We look for a crystal with a Debye temperature of 452 K, within 10 K, among 10 crystals that contain hydrogen, calculating one candidate after another with PBE in CP2K. The table below gives the mean atomic mass, already known, for each of the candidates.

| candidate | structure | mean atomic mass (u) |
|---|---|---|
| SrScGeH | P-6m2 | 51.6 |
| SrH2 | fluorite | 29.9 |
| LaH2 | fluorite | 47.0 |
| ScH2 | fluorite | 15.7 |
| Sr2AsH | P4/mmm | 62.8 |
| CaH2 | fluorite | 14.0 |
| SrCaH4 | P4/nmm | 22.0 |
| LuH2 | fluorite | 59.0 |
| LiSrH3 | cubic perovskite | 19.5 |
| BaLiH3 | cubic perovskite | 29.5 |

The choice is guided by what earlier results show for crystals that contain hydrogen: those with a higher mean atomic mass mostly have a lower Debye temperature.

For ScH2, the first crystal calculated, the Debye temperature is 774 K. Too high, so we turn to a higher mean atomic mass, choosing SrScGeH (51.6 u), which gives 312 K. To bring the value up, the next choice has a lower mean atomic mass: SrH2, at 29.9 u, giving 381 K. Since the value is below the target, a crystal with a lower mean atomic mass comes next. SrCaH4, whose mean atomic mass is 22.0 u, yields 453 K. With that result, the search has found its crystal, after four runs.